Question: which of 11 crystals that contain magnesium reaches a band gap of 1.4 eV, to within 0.1 eV? Candidates are run one after another with PBEsol in Quantum ESPRESSO. The formation energy of every candidate is already known from earlier calculations:

\begin{tabular}{lr}
\hline
candidate & formation energy (eV/atom) \\
\hline
MgZnO2 (Amm2) & -2.08 \\
Mg2Al3GaO8 (Cm) & -2.67 \\
MgZnCd2 (Heusler) & 0.03 \\
Mg2Ge3 (C2/m) & -0.02 \\
MgZn3S4 (Pm-3m) & -0.78 \\
Mg6CdTe4Se3 (R3m) & -0.90 \\
MgTiN2 (I-42d) & -1.33 \\
Mg4ZnCdO6 (C2/m) & -2.22 \\
Ca2MgHgPd (Imm2) & -0.54 \\
MgScGa3CdO8 (R3m) & -2.23 \\
MgCo2S4 (spinel) & -0.73 \\
\hline
\end{tabular}

Among crystals that contain magnesium, a higher formation energy has mostly gone with a smaller band gap in earlier results, and the search uses that as a guide.

First up is Mg2Al3GaO8. Its band gap comes out at 3.4 eV. Since that is too high, we pick Mg6CdTe4Se3, whose formation energy is higher at −0.90 eV/atom. Its result is 1.2 eV. From the last two results, a straight line suggests a formation energy of roughly −1.06 eV/atom. We try MgTiN2 (−1.33 eV/atom), the nearest remaining, and get 2.2 eV. After three runs, the search ends without a match. Going by the results so far and the rule behind the search, the crystal we want should have a formation energy between −1.33 eV/atom and −0.90 eV/atom, but none of the untried candidates falls in that range. The nearest result was Mg6CdTe4Se3's, at 1.2 eV.